Using UPET with PET-OMAD-S, the search determines the strain along [010] under uniaxial stress at which the transverse strain of Al2Ga2InAs5 (Cm) equals 0.30 %, within a tolerance of 0.05 %. Runs are possible only at the following settings: -2, -1, +1 and +2 %.

Starting at +1 %, the workflow obtains -0.25 %.

The latest result is too low. The next setting is taken from the side indicated by the fact that a crystal that is stretched in one direction usually shrinks across it, so the search proceeds to -1 %, where the value is 0.27 %. The value is close enough to the target, and the workflow ends the search at this point.